To find the biaxial strain in the (010) plane that brings the extinction coefficient at 589 nm of AgAuS2 (C2/m) to 2.23 within 0.01, a series of r2SCAN+D3(BJ) calculations was run in VASP. Calculations are, however, available only at 0, +0.75, +1.5 and +2.25 %, so the answer must be drawn from these settings alone.

The calculation at 0 % returns 2.31. At the extreme setting tried first, the value came out too high. This leaves only the settings on one side of it, and of these +1.5 % is the next to be tried, yielding 2.16.

A straight line through the last two runs reaches the target at about +0.80 %. The nearest available setting is +0.75 %, which gives 2.23. As this is within the tolerance of the target, the search is complete, having required three runs in all.